Our task is to locate the pressure that brings the band gap of ZnSe (zinc blende) to 1.43 eV, within 0.01 eV, by means of PBE calculations in FLEUR MaX-R8.1. The geometries were not optimized anew: they had been relaxed beforehand with PBEsol. The admissible settings for a run are 0, 0.5, 1 and 2 GPa. No other values can be treated.

Starting at 0 GPa, we obtain 1.37 eV.

The first run was placed at one end of the range of settings, and its result came out too low. Only settings on one side are left to try, so the search moves to 1 GPa, which gives 1.43 eV. This value is close enough to 1.43 eV, and the search is complete after two runs.